## Which biaxial strain in its plane brings the film height of ReWMo2S8 (single layer) to a set value?

The task is to find the biaxial strain in its plane at which ReWMo2S8 (single layer) has a film height of 3.21 Å, within 0.01 Å. Calculations with PBE in Quantum ESPRESSO provide the answer. Only the settings -2.4, -1.2, 0, +1.2 and +2.4 % are available for runs.

The search begins at 0 %, which gives 3.16 Å.

This lies too low. To learn which way the value moves, a second run at +1.2 % follows, giving 3.11 Å.

The last two runs, joined by a straight line, suggest about −1.2 %. The closest available choice is −1.2 %, and it yields 3.21 Å.

This lies within the tolerance, so the search stops.